Our target is a lattice parameter c of 7.4286 Å for TiVSi2 (Cmmm), within 0.0050 Å. We vary the pressure and calculate each setting with PBE in GPAW 26.7.0. We restrict the search to 0, 4, 8 and 12 GPa, since the setup allows runs at these settings only.

We start at 8 GPa and get 7.3989 Å.

The last run leaves the value too low. It is known that pressure usually shortens the lattice parameters. Accordingly, the next run takes 0 GPa, giving 7.4696 Å.

A linear estimate from the last two runs puts the target near 4.6 GPa. We run the nearest available setting, 4 GPa, and get 7.4315 Å.

This lies within the tolerance, and the search closes after three runs.

The following table collects every run from the steps above in the order we carried them out.

```
pressure (GPa)   c (Å)
8               7.3989
0               7.4696
4               7.4315
```